Here the search runs over crystals, not settings: 9 crystals that contain indium, each calculated in turn with PBEsol+D3(BJ) in SIESTA 5.4.2, until one has a band gap of 1.031 eV within 0.100 eV. We start from the mean nearest-neighbour distance values of the candidates, which come from earlier calculations:

\begin{tabular}{lrr}
\hline
candidate & structure & mean nearest-neighbour distance (Å) \\
\hline
Ga2InAs3 & Imm2 & 2.47 \\
AlIn2Sb3 & I-4m2 & 2.73 \\
AlGaInP3 & Cm & 2.38 \\
Al5InN6 & P31m & 1.90 \\
GaIn4Sb3As2 & Cm & 2.62 \\
GaInSe2 & R3m & 2.56 \\
AlIn5P6 & P3m1 & 2.49 \\
AlIn2Sb3 & P3m1 & 2.72 \\
In2Si2O7 & C2/m & 1.73 \\
\hline
\end{tabular}

Among crystals that contain indium, a larger mean nearest-neighbour distance mostly goes with a smaller band gap, according to earlier results. This helps us choose.

We start with AlGaInP3. Its band gap comes out as 1.422 eV. To come down, we choose AlIn5P6, whose mean nearest-neighbour distance is larger, at 2.49 Å. Its result is 1.076 eV. That matches 1.031 eV closely enough, and we have found our crystal.